The aim here is to find the biaxial strain in its plane at which ReMoS4 (single layer) attains a mean nearest-neighbour distance of 2.383 Å, to within 0.001 Å. The answer comes from calculations with PET-OMAD-S, run in UPET 0.3.1. Within this study, a crystal can be computed at -1.6, -0.8, 0, +0.8 and +1.6 % only.

An initial run is made at -0.8 %, and it gives 2.375 Å. It is well established that stretching a crystal usually moves its atoms apart. As the current result was too low, the setting +0.8 % was the sensible next choice, and it returned 2.379 Å. Drawing a straight line through the last two points places the target near +2.40 %. The run is made at +1.6 %, the nearest possible setting, and returns 2.382 Å. This meets the target within the tolerance, and three runs were needed in all.